## Finding the strain along [0001] under uniaxial stress that gives ScInN2 (R-3m) a chosen minimum optical phonon frequency

Our question is at what strain along [0001] under uniaxial stress the minimum optical phonon frequency of ScInN2 (R-3m) reaches 112 cm⁻¹, allowing a tolerance of 2 cm⁻¹. To answer it, we run calculations with PBE in the unnamed code. Only -1.5, 0, +1.5 and +3 % are available as settings for the runs, and any answer must be chosen from among them.

At 0 %, the starting point of the search, the result is 124 cm⁻¹. The value is above the target. Since one run does not show the direction, we try +3 % next and get 109 cm⁻¹.

One of the runs at 0 % and +3 % is above the target and the other below, so we choose +1.5 % in between. The result is 117 cm⁻¹. The search stops at this point because the target 112 cm⁻¹ falls between the results of the neighbouring settings +1.5 % and +3 %, and both lie outside the tolerance. The closer one is +3 %, giving 109 cm⁻¹. Interpolating along a straight line between the two results places the target at about +2.4 %.

The following table sums up each run discussed so far, starting with the earliest.

| strain (%) | min. optical phonon at Γ (cm⁻¹) |
|---|---|
| 0 | 124 |
| 3 | 109 |
| 1.5 | 117 |